## Share of Li replaced by Na as a control parameter for the density of LiGaSeS (P3m1)

The density of LiGaSeS (P3m1) was calculated with GPAW 26.7.0 at the PBE level for several values of the share of Li replaced by Na, until a value of 4.27 g/cm³ was reached within 0.01 g/cm³. The available settings are restricted to 0, 33.3, 66.7 and 100 %.

A value of 4.09 g/cm³ resulted from the initial run at 100 %. The first run was performed at an end of the range of settings and fell short of the target. The remaining candidates therefore lay on one side only, and the calculation was repeated with 66.7 %, giving 4.10 g/cm³. The last step went in the right direction but not far enough, so 33.3 % was tried next. It gave 4.17 g/cm³. The result moved toward the target without reaching it. A run at 0 %, further in the same direction, gave 4.27 g/cm³. The search was completed after four runs, the setting 0 % giving 4.27 g/cm³, which satisfies the target.